The search covers 13 crystals of space group I-4 that contain selenium, with a target volume per atom of 19.26 Å³ and a tolerance of 0.20 Å³. Calculations are made with r2SCAN in the unnamed code, one candidate at a time.

Each candidate is listed below together with its known mean atomic mass.

```
candidate	mean atomic mass (u)
GaAuSiSe4	87
ZnAlInSe4	75
MgAg2GeSe4	79
HfZnCu2Se4	86
AlGaCdSe4	75
Al2CdSe4	69
Ga2CdSe4	81
AlGaSe5	70
In2CuAgSe4	90
GaCu2BSe4	65
MgGa2Se4	69
In2CdSe4	94
AlGaCu2Se4	67
```

For crystals of space group I-4 that contain selenium, earlier calculations indicate that the volume per atom is mostly larger where the mean atomic mass is higher. Candidates are selected with this in mind. First, ZnAlInSe4 is calculated. Its volume per atom is 25.69 Å³. Too high. A lower mean atomic mass is chosen next, that of GaCu2BSe4 (65 u), which yields 19.29 Å³. The crystal sought is thus identified after two runs.